This search looked for a crystal among 8 films that contain indium whose ionisation energy came to 3.7 eV within 0.1 eV, calculating each candidate in turn with r2SCAN+rVV10 in VASP 6.6.1. The geometries used here came from an earlier relaxation with PBE. Before the search, the band gap of each candidate was known from earlier calculations. The values were these.

| candidate | crystal structure | film | band gap (eV) |
|---|---|---|---|
| In2O3(0001) | R-3c | 7.4 Å | 1.997 |
| Al5Ga3In2N10(11-20) | – | 8 Å, In at the surface | 1.561 |
| Y2Sc2InN5(110) | I4/mmm | 9.5 Å | 0.721 |
| In2Se3(110) | Imm2 | 7.7 Å | 1.812 |
| In2S3(0001) | R-3c | 11.9 Å | 1.234 |
| Al4InAs2P3(11-20) | R3m | 8.0 Å | 1.600 |
| InP(10-10) | wurtzite | 14.6 Å | 1.171 |
| InSb(11-20) | wurtzite | 11.7 Å | 0.934 |

Earlier results for films that contain indium had shown that those with a larger band gap mostly had a higher ionisation energy. This guided the choice of candidates. The first candidate, In2Se3(110), gave an ionisation energy of 6.3 eV. The result exceeded the target, and Y2Sc2InN5(110), whose band gap was 0.721 eV, was chosen for its smaller band gap. It gave 3.6 eV. This was the crystal that had been looked for, and the search ended.